**Searching crystals that contain gallium for a target transverse speed of sound**

Target: a transverse speed of sound of 2.55 km/s ± 0.07 km/s, sought among 12 crystals that contain gallium. Each candidate is a separate PBEsol calculation in VASP 6.6.1.

For each candidate, the volume per atom is already known from earlier calculations and is given here.

| candidate | structure | volume per atom (Å³) |
|---|---|---|
| SrGa2H2 | P-3m1 | 15.044 |
| Ga3In2As2P3 | R3m | 23.214 |
| ScTaAlGa | Pmm2 | 17.075 |
| AlGa3SbAs3 | P3m1 | 24.293 |
| GaPO4 | I-4 | 15.066 |
| AlGaIn2As2P2 | Fmm2 | 23.987 |
| AlGa4P5 | I-4m2 | 20.160 |
| GaAl3N4 | Pm | 10.688 |
| Ga6AsN5 | P31m | 12.834 |
| Ca3Ga3Ge2SnH3 | R3 | 17.855 |
| Zn2GaPN4 | I-4 | 10.565 |
| AlGaIn2O6 | P-6m2 | 11.257 |

Among crystals that contain gallium, a larger volume per atom has mostly gone with a lower transverse speed of sound in earlier results. The search used this as a guide.

First candidate: SrGa2H2, 3.05 km/s.

To bring the value down, a candidate with a larger volume per atom is needed. Ca3Ga3Ge2SnH3, whose volume per atom is 17.855 Å³, gives 2.91 km/s.

As the result exceeds the target, the next candidate has a larger volume per atom. AlGa4P5 (20.160 Å³) yields 3.68 km/s.

Against expectation, AlGa4P5 took the result away from the target. Clearly more than volume per atom is involved. The search proceeds with the remaining candidates. With the result too high, the next choice is AlGa3SbAs3, which has a larger volume per atom (24.293 Å³). The calculation gives 2.58 km/s.

As this is close enough to the target of 2.55 km/s, no further crystals were examined.